# Which share of Pd replaced by Pt gives PdSe2 (Pa-3) the wanted density

For PdSe2 (Pa-3), the share of Pd replaced by Pt is changed until the density comes to 8.616 g/cm³, within 0.100 g/cm³. Method: PBEsol. Program: GPAW 26.7.0. Runs are available only at 0, 25, 50, 75 and 100 %.

Run 1 at 100 % gives 10.130 g/cm³. The first run sat at an extreme setting and came out too high. That leaves settings on one side only. 50 % is next. It gives 8.863 g/cm³. The last step went the right way, but not far enough. The next run is at 25 %, further on. It gives 8.210 g/cm³. No setting meets the target. The target of 8.616 g/cm³ lies between the results for 25 % and 50 %, but neither is within the tolerance. The closest is 50 %, with 8.863 g/cm³. A straight line between the two results reaches 8.616 g/cm³ at about 41 %.